The target is a lattice parameter a of 10.0256 Å for B6AsN5 (Cm), with a tolerance of 0.0070 Å. The setting varied is the pressure. Each run uses r2SCAN in the unnamed code. Calculations could be carried out at 0, 4, 8 and 12 GPa and at no other settings.

At 0 GPa, the calculation yields 10.0810 Å. The result so far is too high. It is known that pressure usually shortens the lattice parameters. The next run therefore uses 8 GPa. It gives 10.0089 Å. The results at 0 GPa and 8 GPa bracket the target. So 4 GPa, which lies in between, is tried next. The result is 10.0452 Å. The search ends without a match. The target of 10.0256 Å lies between the results for 4 GPa and 8 GPa. Neither result is within the tolerance. The best available setting is 8 GPa, which gives 10.0089 Å. Linear interpolation places the target near 6.2 GPa.